We want to find the share of Ir replaced by Co at which IrMo (Pmma) has a density of 11.939 g/cm³, to within 0.300 g/cm³. The calculations are done with r2SCAN in VASP. In this protocol, the allowed settings are fixed to 0, 37.5, 62.5, 75 and 100 %. Intermediate settings cannot be run.

At 100 %, the first calculation gives 10.152 g/cm³. We started at the edge of the range of settings, and the value obtained there falls short of the target. This leaves only one side open. The second step therefore takes 75 %, and the calculation returns 11.757 g/cm³. That is close enough to the target, and no further run is needed.